We search 10 crystals that contain cobalt for a density of 5.94 g/cm³, within 0.20 g/cm³. Each candidate needs its own calculation. These use optPBE-vdW in VASP 6.6.1. We already have the mean atomic mass of each candidate. The table shows these values.

```
candidate    structure  mean atomic mass (u)
CaCoNiSn2        I-4m2                 79.02
CoGe             P2_13                 65.78
TiCoSiGe        Pmn2_1                 51.88
CrCoCuS4          P222                 43.25
CoGe              C2/m                 65.78
Al3CoNiRu         P3m1                 49.94
CaCoNiGe2        I-4m2                 60.59
CrCo2S4          P-42m                 42.59
Al2Co4Si3Ge         Cm                 44.66
CaCoNiSi2        I-4m2                 42.77
```

Earlier data on crystals that contain cobalt help here. In these, the density is mostly higher where the mean atomic mass is higher. This tells us which candidate to try. The first calculation is for TiCoSiGe. It gives 6.21 g/cm³. The result is above the target. The next candidate should have a lower mean atomic mass. We take Al3CoNiRu, whose mean atomic mass is 49.94 u. It gives 6.62 g/cm³. Against the rule of thumb, Al3CoNiRu moved the result away from the target. So the mean atomic mass does not explain everything. The search continues. We are above the target. Next is Al2Co4Si3Ge, with a lower mean atomic mass of 44.66 u. Its result is 5.78 g/cm³. This is the crystal we were looking for. The search stops here.